We want the uniaxial strain along z at which Pd (fcc) has a volume per atom of 15.48 Å³, give or take 0.03 Å³. I used PBE in the unnamed code to find it. I can only run it at -0.66, 0, +0.82 and +3.76 %.

I started at 0 %. That gives 15.35 Å³. The current value is too low. The relevant fact here is that stretching a crystal usually gives it more volume. Following it, the next setting is +3.76 %. That run gives 15.93 Å³. The linear estimate from the last two runs is about +0.84 %. I used +0.82 %, the closest setting, and got 15.48 Å³. That is within the tolerance, so the search stops here.